## Minimum direct gap across crystals that contain oxygen: searching for a target value

To find which of 10 crystals that contain oxygen has a minimum direct gap of 5.6 eV within 0.2 eV, I calculated the minimum direct gap for one candidate at a time with PBE+U in VASP. The crystal structures were relaxed beforehand with r2SCAN, not with the method used for these values.

For each candidate the mean atomic mass is already available:

```
candidate           mean atomic mass (u)
SrCaTi2O6 (P4/mmm)                  31.9
MgCo2O4 (Pmmn)                      29.5
CaCo2O4 (Pmmn)                      31.7
BaTi2PbO6 (P4/mmm)                  53.6
MgZrO3 (R3c)                        32.7
MgTiO3 (R3c)                        24.0
WMoO6 (Imma)                        47.0
MgSiO3 (R3c)                        20.1
SrZrAl2O6 (I-42m)                   32.9
SrAl2SnO6 (I-42m)                   35.6
```

A rule of thumb from earlier work on crystals that contain oxygen: where the mean atomic mass is higher, the minimum direct gap is mostly smaller. This guides the choice here.

First up is SrZrAl2O6, with a minimum direct gap of 2.9 eV. We are below the target, so I chose MgTiO3, which has a lower mean atomic mass (24.0 u). The calculation gives 4.1 eV. Too low. A lower mean atomic mass should help, so MgSiO3 is next, with a mean atomic mass of 20.1 u, and it gives 5.6 eV. So this crystal is the one, found after three runs.